Aim of this series: pick out, from 17 crystals that contain magnesium, a crystal with a maximum atomic spin moment of 1.9 μB within 0.2 μB, calculating one candidate at a time with PBE+U in VASP 6.6.1.

Earlier calculations had given the volume per atom for every candidate. These values are listed below.

| candidate | structure | volume per atom (Å³) |
|---|---|---|
| Li3MgNi4O8 | R-3m | 8.92 |
| MgCrAu2F7 | Imma | 14.55 |
| Mg4Co6O13 | Fmm2 | 13.50 |
| Ca2MgV2O7 | Cmc2_1 | 11.54 |
| Mg2Cr3CoO8 | C2/m | 10.56 |
| MgCoF5 | C2/c | 12.36 |
| Eu6Mg23B | Fm-3m | 26.64 |
| Cs3Mg2NiF9 | P6_3/mmc | 15.89 |
| LiMgCr3O7 | P2_1/m | 10.86 |
| MgCr3Fe2O8 | Cm | 11.05 |
| Mg2AlCoO5 | Ima2 | 9.82 |
| MgV4MnO8 | Imm2 | 11.36 |
| Gd6MgSi2S14 | P3 | 21.52 |
| MgMn3Zn4O8 | Cm | 12.97 |
| Mg2MnGaO5 | Ima2 | 10.76 |
| MgMnSi2O6 | C2/c | 11.85 |
| Gd2MgGe2 | P4/mbm | 23.26 |

The next candidate was chosen using earlier results for crystals that contain magnesium, in which a larger volume per atom mostly came with a larger maximum atomic spin moment.

A first calculation on MgMn3Zn4O8 gave a maximum atomic spin moment of 4.5 μB. Too high, so a crystal with a smaller volume per atom was taken next: Li3MgNi4O8 (volume per atom 8.92 Å³). It gave 1.8 μB. That matched the target of 1.9 μB within the tolerance, and the search among crystals stopped here.